The question is at which biaxial strain in the (0001) plane the volume per atom of AlGaSbP (R3m) reaches 24.93 Å³, within 0.04 Å³. Calculations with MACE-MPA-0 in MACE 0.3.16 answer it. Runs are available only at the following settings: -2.25, -1.5, -0.75 and 0 %.

Starting at 0 % gives a value of 25.20 Å³.

The result up to now is too high. The relevant fact is that stretching a crystal usually gives it more volume. This points toward −0.75 %. At −0.75 % the value is 24.93 Å³.

The result at −0.75 % is 24.93 Å³. This satisfies the target of 24.93 Å³. The search took two runs.